This memo reports a search among 8 crystals of space group C222_1 for one with a minimum direct gap of 3.743 eV, to within 0.100 eV. Candidates are calculated one after another with PBEsol using GPAW. Below are the candidates with their formation energy, obtained in earlier calculations.

<table>
<tr><th>candidate</th><th>formation energy (eV/atom)</th></tr>
<tr><td>SiCO4</td><td>-1.86</td></tr>
<tr><td>K4ZnSb2</td><td>-0.40</td></tr>
<tr><td>AlGaInAs3</td><td>-0.30</td></tr>
<tr><td>NaLiAl2Se4</td><td>-0.99</td></tr>
<tr><td>AlGa2Sb3</td><td>-0.13</td></tr>
<tr><td>K4ZnP2</td><td>-0.37</td></tr>
<tr><td>K4ZnAs2</td><td>-0.41</td></tr>
<tr><td>K4ZnBi2</td><td>-0.35</td></tr>
</table>

Among crystals of space group C222_1, a higher formation energy has mostly gone with a smaller minimum direct gap in earlier results, and the search uses this as a guide.

1. First up is K4ZnAs2, at 0.888 eV.
2. The value is below target. A lower formation energy should help, so SiCO4 (formation energy -1.86 eV/atom) was run next and gives 6.398 eV.
3. The next choice follows a straight line through the last two results, which reaches the target at a formation energy near -1.16 eV/atom. Nearest remaining is NaLiAl2Se4 (-0.99 eV/atom), with 2.528 eV.

After three runs, the search ends without a candidate. The guiding rule and the data collected place the required formation energy between -1.86 eV/atom and -0.99 eV/atom, and no remaining untried candidate lies there. Closest result: NaLiAl2Se4, with 2.528 eV.